At which thickness of a film with (001) faces does Al2O3 (C2/m) reach a mean nearest-neighbour distance of 1.744 Å, within 0.001 Å? This is answered with PET-MAD-S 1.6 calculations in UPET 0.3.1. Only the settings 5.5, 10.9, 16.4 and 21.9 Å are available for calculation.

At 16.4 Å, the first run yields 1.768 Å. This is above the target. Since one run gives no direction, a second is made at 10.9 Å. The result is 1.761 Å. The last step went the right way but not far enough. The next run, further on at 5.5 Å, gives 1.744 Å. The deviation from 1.744 Å is within the tolerance. In total, the search took three runs.